Question: at which pressure does the Debye temperature of WSi2 (I4/mmm) come to 626.57 K, within 1.00 K? I answer it with PBEsol calculations in VASP 6.6.1. I can only run the calculation at 0, 2.5, 5 and 10 GPa.

The first run, at 0 GPa, gives 618.66 K. I started at one end of the available settings and the value was too low. Every remaining setting lies on one side. With 5 GPa the value is 633.78 K. A straight line through the last two runs reaches the target at about 2.6 GPa. The nearest setting available is 2.5 GPa, which gives 626.38 K. This is close enough to 626.57 K. The search ends after three runs.